For WMo3Se5S3 (P3m1), the biaxial strain in the (0001) plane that brings the minimum direct gap to 1.23 eV within 0.01 eV was sought through calculations with rev-vdW-DF2 in CP2K. Relaxation of the crystal structures had been carried out with PBE+D3(BJ) before these calculations. Results can be obtained at 0, +0.8, +1.6 and +2.4 %, and at no other settings.

The calculation at 0 %, the first of the series, gave 1.47 eV.

Since the first run, at the outermost setting, gave too high a value, only one direction was left open. Accordingly, +0.8 % was examined next, and 1.39 eV was obtained.

A straight line through the last two runs reaches the target at about +2.40 %. The nearest available setting, +2.4 %, gave 1.23 eV.

The target of 1.23 eV was thus met within the tolerance, and no further runs were made.